The task is to find the biaxial strain in the (0001) plane at which the mean nearest-neighbour distance of Ti (hcp) reaches 2.882 Å, within 0.001 Å. Calculations with PBE in CP2K 2026.2 answer this. Calculations are available only at 0, +0.8, +1.6 and +2.4 %.

Run 1 is at +0.8 % and gives 2.878 Å. The value so far is below the target. The direction of change is not yet known. A second run at +2.4 % gives 2.870 Å.

The last two runs define a straight line. It meets the target at about 0.00 %. The next run is at 0 %, the nearest available setting, and gives 2.882 Å. This is within the tolerance. The search ends here.

All runs are collected in the following table. They appear in the order in which they were carried out.

```json
[
  {"strain (%)": 0.8, "mean nearest-neighbour distance (Å)": 2.878},
  {"strain (%)": 2.4, "mean nearest-neighbour distance (Å)": 2.870},
  {"strain (%)": 0, "mean nearest-neighbour distance (Å)": 2.882}
]
```